At which biaxial strain in the (001) plane would the density of Ti2Nb2MoN5 (Cm) come to 7.19 g/cm³, within 0.02 g/cm³? We answered this with PBEsol runs in VASP. The search was limited to the settings for which runs were possible, namely 0, +1.2, +2.4 and +3.6 %.

The first run, at 0 %, gave 7.51 g/cm³. The value was too high. Since stretching a crystal usually lowers its density, the next run used +1.2 %, which gave 7.40 g/cm³. From a straight line through the last two points, the target lay at about +3.5 %. The run at +3.6 %, the nearest setting, gave 7.19 g/cm³. The value was within the tolerance, which ended the search.

The following table records each run in the sequence in which it was performed.

| strain (%) | density (g/cm³) |
|---|---|
| 0 | 7.51 |
| 1.2 | 7.40 |
| 3.6 | 7.19 |